Which of 8 crystals of space group P3m1 that contain sulfur reaches a maximum zone-centre phonon frequency without LO shift of 283.51 cm⁻¹, within 2.00 cm⁻¹? Each candidate is calculated in turn with optB88-vdW in CP2K 2026.2. For each candidate the bulk modulus is known from earlier calculations and appears in the following table.

```
candidate	bulk modulus (GPa)
BaZrS3	63
Zn3HgSeS3	61
WSnSe2S2	40
SnSeS	34
Sn3Se5S	32
Pt4Se5S3	47
ZrSeS	37
Ti3Se5S	37
```

In crystals of space group P3m1 that contain sulfur, as earlier results show, the maximum zone-centre phonon frequency without LO shift mostly rises with the bulk modulus, being higher where the bulk modulus is higher, and the choice follows this. The first candidate is SnSeS, with a maximum zone-centre phonon frequency without LO shift of 287.29 cm⁻¹. Too high. Moving to a lower bulk modulus, the next candidate is Sn3Se5S (32 GPa), which gives 284.80 cm⁻¹. This crystal is therefore the one sought, found after two runs.